Share of V replaced by Nb required for a given mean nearest-neighbour distance in TaVN2 (P-6)

The share of V replaced by Nb giving a mean nearest-neighbour distance of 2.034 Å ± 0.010 Å for TaVN2 (P-6) is sought. Runs are made with RPBE in VASP. Calculations can be carried out at 0, 33.3, 66.7 and 100 % and at no other settings.

The first run is made at 100 %. Result: 2.117 Å. With the first value too high and the first setting already at the edge of the range, all remaining candidates lie on one side. The run at 66.7 % followed, giving 2.069 Å. A straight line through the last two runs reaches the target at about 42 %. The nearest available setting, 33.3 %, gives 2.054 Å. Not far enough yet. The next run is at 0 %: 2.006 Å. Neither 0 % nor 33.3 % gives a result within the tolerance, although the target of 2.034 Å lies between their results and no setting exists between the two. Closest result: 2.054 Å, for 33.3 %. The target would be reached at about 19 % on a straight line between the two results.

All runs described above are listed below in the order in which they were carried out.

| share replaced (%) | mean nearest-neighbour distance (Å) |
|---|---|
| 100 | 2.117 |
| 66.7 | 2.069 |
| 33.3 | 2.054 |
| 0 | 2.006 |